## Among crystals of space group Imm2 that contain nitrogen, a crystal with a given density

One at a time, 12 crystals of space group Imm2 that contain nitrogen are calculated with PBE in CP2K until one shows a density of 12.47 g/cm³, within 0.20 g/cm³. Already known for each candidate is the mean atomic mass, given in the following table.

| candidate | mean atomic mass (u) |
|---|---|
| ScAlInN3 | 38.13 |
| Cr3MoN2 | 46.66 |
| Hf2Ti3SiCN3 | 58.27 |
| YAl3InN5 | 35.47 |
| YScGaN3 | 40.93 |
| HfTiNbN3 | 60.21 |
| Hf3MoN2 | 109.91 |
| Ge3Sn3N8 | 49.01 |
| HfTi2CN2 | 52.37 |
| TiMoN2 | 42.96 |
| ZrTiNbN3 | 45.67 |
| B3AsN2 | 22.56 |

For crystals of space group Imm2 that contain nitrogen, earlier results indicate that the density is mostly higher where the mean atomic mass is higher. The search uses this as a guide. To begin with, HfTi2CN2 is calculated and yields 8.26 g/cm³. Too low a result calls for a higher mean atomic mass, and Hf3MoN2, with 109.91 u, gives 12.34 g/cm³. After two runs, Hf3MoN2 gives 12.34 g/cm³ and meets the target.